# Finding the biaxial strain in the (0001) plane that gives Sc2InN3 (P-3m1) the required minimum direct gap

We want the biaxial strain in the (0001) plane at which Sc2InN3 (P-3m1) has a minimum direct gap of 1.944 eV, to within 0.010 eV. The runs below use PBE in GPAW. Only the settings -2.4, -1.2, 0, +1.2 and +2.4 % can be used here, so any value in between has to be judged from these runs.

Run 1 is at -1.2 % and yields 2.043 eV.

That is too high, and a single run does not tell us which way to move. A second run at -2.4 % gives 1.946 eV. That result is close enough to the target, and the search ends.